For Zr2SN2 (P-3m1), we search for the biaxial strain in the (0001) plane that gives a phonon-limited electron mobility at 300 K normal to the strained plane of 139.55 cm²/(V s) within 2.00 cm²/(V s). The calculations use PBEsol in Quantum ESPRESSO. The mobility also draws on other calculations: HSE06 bands from VASP, and GGA electron–phonon couplings from Quantum ESPRESSO. The available settings are -1.5, 0, +1.5 and +3 %, and no others.

The first run, at 0 %, gives 128.19 cm²/(V s). The result falls short of the target, but one run alone does not indicate the direction. A second run at +1.5 % gives 117.88 cm²/(V s). A straight line through the last two runs reaches the target at about -1.7 %. The nearest available setting is -1.5 %, and it gives 139.16 cm²/(V s). This lies within the tolerance of the target, so the search ends.